Data on ZrS2 (R-3m): mean nearest-neighbour distance versus biaxial strain in the (0001) plane

At which biaxial strain in the (0001) plane does the mean nearest-neighbour distance of ZrS2 (R-3m) come to 2.567 Å, within 0.001 Å? The question was answered with r2SCAN+D3(BJ) calculations carried out in the unnamed plane-wave code. Runs are available at -1, -0.5, 0, +0.5 and +1 % and at no other settings, which means the setting in question can only be one of these.

At 0 %, the first value obtained is 2.563 Å. It is known that stretching a crystal usually moves its atoms apart. With the current value too low, this pointed the search toward +1 %, and the run there gave 2.571 Å.

A straight line through the last two runs reaches the target at about +0.50 %, so the nearest available setting, +0.5 %, is taken next and gives 2.567 Å. This lies within the tolerance, so the search ends here after three runs.